Crystals that contain yttrium: screening for a given band gap

This page records a search among 13 crystals that contain yttrium for a band gap of 2.42 eV (tolerance 0.10 eV). Calculations were done one by one with PBEsol in Quantum ESPRESSO 7.5. I collected the mean nearest-neighbour distance of the candidates from earlier calculations in this table:

\begin{tabular}{lrr}
\hline
candidate & structure & mean nearest-neighbour distance (Å) \\
\hline
YSc2AlN4 & I4/mmm & 2.14 \\
YCoIr4 & Cmmm & 2.57 \\
YNbSeN2 & P-6m2 & 2.21 \\
LiYS2 & R-3m & 2.69 \\
YSc2Al2N5 & I4mm & 2.08 \\
YVO4 & I4\_1/a & 1.82 \\
YNi2GeB2 & I4/mmm & 2.15 \\
Y2Sc3N5 & R-3m & 2.30 \\
Y3AlN4 & Cmmm & 2.30 \\
YGaN2 & I-42d & 2.05 \\
LaY & WC type & 3.58 \\
YScAl2O6 & P-3m1 & 1.92 \\
Ba2YGaS5 & Cmc2\_1 & 2.58 \\
\hline
\end{tabular}

Among crystals that contain yttrium, a larger mean nearest-neighbour distance has mostly gone with a smaller band gap in earlier results, so I let that guide which candidate to try.

The search starts at Ba2YGaS5, whose band gap is 1.56 eV.

To bring the value up I chose Y2Sc3N5, with a smaller mean nearest-neighbour distance (2.30 Å). It gives 0.00 eV.

Y2Sc3N5 did not follow the rule of thumb and moved away from the target, so mean nearest-neighbour distance alone does not decide it. The search goes on. Since the result is below the target, I picked YVO4, with a smaller mean nearest-neighbour distance of 1.82 Å. Its result is 2.80 eV.

By a straight line through the two latest results, the target lies near a mean nearest-neighbour distance of 1.89 Å. So next is YScAl2O6, at 1.92 Å: 3.91 eV.

For YScAl2O6 the value went the wrong way despite its mean nearest-neighbour distance. The rule of thumb does not hold every time, and I carried on. Since the result is above the target, I picked YNbSeN2, with a larger mean nearest-neighbour distance of 2.21 Å. Its result is 0.00 eV.

The linear estimate from the last two points gives a mean nearest-neighbour distance of about 2.03 Å. Of the remaining crystals, YGaN2 comes closest at 2.05 Å, with 2.37 eV.

That is close enough to 2.42 eV, so the search ends with this crystal.